To find out at which strain along [11-20] under uniaxial stress the volume per atom of AlNi2 (P-3m1) equals 10.829 Å³ to within 0.001 Å³, a series of LDA calculations was run in the unnamed plane-wave code. Only the settings 0, +1.5, +3 and +4.5 % were available for the runs.

Starting at +4.5 %, the calculation returns 10.941 Å³.

It is known that stretching a crystal usually gives it more volume. As the current value was too high, this pointed towards +1.5 %, and that run returned 10.832 Å³.

The last step went in the right direction but not far enough, so the next run was made further on at 0 %, which gives 10.829 Å³.

This meets the target of 10.829 Å³ within the tolerance, which brought the search to an end.